## Search of crystals that contain molybdenum for a target formation energy

This memo records a search among 12 crystals that contain molybdenum for a formation energy of -0.16 eV/atom within 0.03 eV/atom, calculating one candidate at a time with PET-MAD-S 1.6+D3(BJ) in UPET. Mean nearest-neighbour distance for each candidate, from earlier calculations:

```
candidate   structure  mean nearest-neighbour distance (Å)
W2MoSeS5           Cm                                 2.42
W2Mo2Te5S3         Pm                                 2.53
Mo2SeS3        P2_1/m                                 2.42
WMoSeS3            Cm                                 2.42
Mo2TeSe2S         R3m                                 2.52
MoGeN2F4         Amm2                                 1.76
W2MoSi3Ge3         C2                                 2.58
Mo2SeS3         P-3m1                                 2.43
Mo4TeSe4S3         Cm                                 2.47
MoSe2        P6_3/mmc                                 2.52
WMoSe4          P-6m2                                 2.53
MgMoN2       P6_3/mmc                                 2.12
```

Within crystals that contain molybdenum, earlier results link a larger mean nearest-neighbour distance to a higher formation energy in most cases. The selection relies on this.

The first candidate is MoGeN2F4, with a formation energy of -1.64 eV/atom. The result is below the target, so the next candidate has a larger mean nearest-neighbour distance: W2MoSi3Ge3, at 2.58 Å. It gives -0.14 eV/atom. The target of -0.16 eV/atom is met by this crystal, and the search stops here.